Which of the crystals of space group R3c has the wanted band gap

We look among 10 crystals of space group R3c for one whose band gap is 5.465 eV, to within 0.100 eV. Each candidate is calculated separately with HSE06@PBE in GPAW. Structure relaxation was done separately, with r2SCAN. The table lists the known mean atomic mass of each candidate.

\begin{tabular}{lr}
\hline
candidate & mean atomic mass (u) \\
\hline
ZnSnO3 & 46.4 \\
Au3PS3 & 102.6 \\
LiTaO3 & 47.2 \\
CsGeF3 & 52.5 \\
LiNbO3 & 29.6 \\
AlInO3 & 38.0 \\
GaInS3 & 56.1 \\
K3SbSe4 & 69.4 \\
MgSiO3 & 20.1 \\
NaNbO3 & 32.8 \\
\hline
\end{tabular}

The choice is guided by earlier results for crystals of space group R3c, in which a higher mean atomic mass mostly meant a smaller band gap.

The first crystal calculated is ZnSnO3. Result: 3.129 eV.

Since that is too low, we pick a crystal with a lower mean atomic mass, namely MgSiO3 at 20.1 u. It gives 7.547 eV.

A linear estimate puts the required mean atomic mass at about 32.5 u. Among the remaining crystals NaNbO3, at 32.8 u, is nearest. Its result is 4.784 eV.

The last two results, on a straight line, point to a mean atomic mass of about 29.7 u. LiNbO3 is closest with 29.6 u and gives 5.520 eV.

So this is the crystal we were looking for.